The runs below search 9 films that contain iridium for one whose density of states near the Fermi level is 0.953 states/eV per atom, allowing 0.020 states/eV per atom either way. Each run covers one candidate and uses r2SCAN in VASP 6.6.1.

For each candidate, the mean nearest-neighbour distance is already known from previous calculations. These values are listed below.

| candidate | crystal structure | film | mean nearest-neighbour distance (Å) |
|---|---|---|---|
| PtIrGe2(100) | Pmn2_1 | 7.4 Å | 2.435 |
| CuIr(11-20) | R-3m | 4.0 Å | 2.511 |
| Al4CoIr2(0001) | R-3m | 6.6 Å | 2.470 |
| Al2RhIr(110) | P4/mmm | 4.2 Å | 2.552 |
| PdIr5(10-10) | P-3m1 | 4.7 Å | 2.580 |
| Ir3W(0001) | P6_3/mmc | 4.4 Å | 2.562 |
| Ta2NbIr(110) | Heusler | 6.8 Å | 2.722 |
| Ti2NiIrSi2(100) | Pmn2_1 | 7.4 Å | 2.370 |
| GaNiIrBi(010) | Pmn2_1 | 10.5 Å | 2.491 |

For films that contain iridium, the mean nearest-neighbour distance and the density of states near the Fermi level have mostly risen together in earlier results. Those with a larger mean nearest-neighbour distance tend to have a higher density of states near the Fermi level, and this guides the choice.

The search begins with GaNiIrBi(010), which gives 0.600 states/eV per atom. That is below the target. The next candidate therefore has a larger mean nearest-neighbour distance: PdIr5(10-10), at 2.580 Å, which gives 1.453 states/eV per atom. Drawing a straight line through the last two points gives a mean nearest-neighbour distance of roughly 2.528 Å for the target, and the nearest remaining candidate, CuIr(11-20) (2.511 Å), yields 0.960 states/eV per atom. It matches the target of 0.953 states/eV per atom, so the search ends here.